The aim is to find the shear strain between [001] and [110] at which the minimum direct gap of BaTiO3 (cubic perovskite) reaches 1.860 eV, to within 0.008 eV. This is determined from calculations with vdW-DF-cx in SIESTA 5.4.2. Before these calculations, the structures had been relaxed using PBEsol. Runs can be carried out at 0, +0.75, +1.5 and +2.25 %, and nowhere in between.

Starting at 0 %, the result is 1.919 eV. With the first result too high at an end of the range, only one side of the settings was left to try. Setting +1.5 % came next and yielded 1.844 eV.

Between 0 % and +1.5 % the value must pass the target. At +0.75 %, in between, the result is 1.882 eV. No setting meets the tolerance. The target of 1.860 eV lies between the results for the neighbouring settings +0.75 % and +1.5 %, but neither is close enough. The nearer is +1.5 %, with 1.844 eV, and a straight line between the two results reaches the target at about +1.18 %.